## Si3GeO8 (Immm): determination of the biaxial strain in the (001) plane that yields a target density

The target is a density of 4.467 g/cm³ for Si3GeO8 (Immm), with an accepted deviation of 0.009 g/cm³. The required biaxial strain in the (001) plane is found from a series of PBE calculations in CP2K 2026.2. Runs are restricted to the settings 0, +0.75, +1.5 and +2.25 %.

At 0 %, a value of 4.641 g/cm³ is obtained in the first run. The value obtained so far is too high. Since stretching a crystal usually lowers its density, the next run is made with +0.75 %, which gives 4.580 g/cm³. The last two runs are joined by a straight line, which meets the target at roughly +2.14 %. A run at +2.25 %, the nearest available setting, yields 4.463 g/cm³. This is within the tolerance around the target of 4.467 g/cm³, and the search is ended after three runs.

The runs are summarized in the following table in chronological order.

```
strain (%)  density (g/cm³)
0                     4.641
0.75                  4.580
2.25                  4.463
```